We want the share of O replaced by S at which the volume per atom of W2MoO9 (Cmmm) reaches 22.244 Å³, within 0.600 Å³, and we find it with PET-OMAD-S calculations in UPET. We can only run calculations at 0, 33.3, 66.7, 88.9 and 100 %, so those are the settings we have to work with.

At 100 %, our first calculation gives 26.986 Å³.

Starting at an end of the range, we get a value that is too high. That leaves one direction to search in. 66.7 % comes next and gives 22.512 Å³. That is within the tolerance, so we stop here after two runs.